Search log for RbLaO2 (R-3m): which pressure gives a lattice parameter c of 18.39 Å, with a tolerance of 0.04 Å? Each point is an LDA calculation in CP2K. Of all possible settings, only 0, 2.5, 5 and 7.5 GPa can be used in a run.

The search starts at 0 GPa, which gives 19.18 Å. Because pressure usually shortens the lattice parameters, a value that is too high means stepping toward 5 GPa. Result: 18.63 Å. The target should fall at about 7.2 GPa, going by a straight line through the last two runs. 7.5 GPa is the nearest available choice and gives 18.40 Å. That is within tolerance, so the search stops here.